## A search among crystals that contain gallium for a chosen Young's modulus

I sought, among 11 crystals that contain gallium, a crystal with a Young's modulus of 236.3 GPa within 7.0 GPa. The Young's modulus was computed with PET-OMAD-S in UPET, one candidate at a time.

I begin with the formation energy of the candidates, known from earlier calculations and given in the table below.

| candidate | structure | formation energy (eV/atom) |
|---|---|---|
| Sc4AlGa3N8 | Pm | −1.2568 |
| Ga3SbAs2 | Imm2 | −0.2360 |
| YSc2GaN4 | R3m | −1.5054 |
| Ga4InN5 | R3m | −0.4407 |
| GaIn2AsP2 | Cm | −0.2393 |
| BaMgGa3 | I-4m2 | −0.3956 |
| ScTaGa2Si2 | C2 | −0.3582 |
| AlGaS3 | C2/m | −0.8849 |
| Ga3In2As2P3 | R3m | −0.2626 |
| Ga2CuAgSe4 | P1 | −0.3777 |
| Al3Ga3InN7 | Cm | −0.8675 |

In earlier results for crystals that contain gallium, the formation energy and the Young's modulus have mostly moved in opposite directions, a higher formation energy going with a lower Young's modulus. I follow this trend in picking the next candidate.

The search starts with BaMgGa3. Its Young's modulus is 66.5 GPa. The result is below the target. Moving to a lower formation energy, I took YSc2GaN4, at −1.5054 eV/atom, which gives 234.1 GPa. I stop here, since this crystal meets the target of 236.3 GPa.